For PtS2 (CdI2 type), what number of layers gives an electron affinity of 4.77 eV within 0.02 eV? Calculations with rev-vdW-DF2, done in VASP 6.6.1, will tell us. Only a fixed set of settings is available for the runs, namely 1, 2, 3 and 4 layers.

We begin at 4 layers and obtain 5.14 eV. With the starting setting at one extreme and its result too high, the remaining options all lay in one direction. Following that direction, 3 layers was run next and gave 5.09 eV. Since the last step helped but did not reach the target, we take 1 layer, further along, and get 4.78 eV. The value is within the tolerance, which completes the search after three runs.